# Finding the biaxial strain in the (001) plane at which TiMoS3 (P2_1/m) reaches a target mean nearest-neighbour distance

The aim was to find the biaxial strain in the (001) plane that brings the mean nearest-neighbour distance of TiMoS3 (P2_1/m) to 2.3699 Å, within a tolerance of 0.0006 Å, on the basis of PBEsol calculations carried out in Quantum ESPRESSO 7.5. Runs can be carried out only at -2.25, -1.5, -0.75 and 0 %, with no intermediate settings.

The first run, at 0 %, gives 2.3808 Å.
With the current value too high, the choice of the next setting follows from the fact that stretching a crystal usually moves its atoms apart. Accordingly, -0.75 % is calculated next and yields 2.3771 Å.
From a straight line through the last two points, the target should lie at roughly -2.21 %. The run at -2.25 %, the nearest setting available, yields 2.3695 Å.
This value is within the tolerance, so the search ends after three runs.